The question for HfTi2IrSi4 (Pm) is at which biaxial strain in the (001) plane its density reaches 8.095 g/cm³, within 0.010 g/cm³. We answer it with r2SCAN calculations in VASP. We cannot choose the setting freely, because runs are possible only at -1.2, 0, +1.2 and +2.4 %.

A first calculation at 0 % yields 8.032 g/cm³. As stretching a crystal usually lowers its density, and the present value is too low, the search moves towards −1.2 %. With this setting we obtain 8.092 g/cm³. Since this lies within the tolerance, no further runs are needed. In total the search took two runs.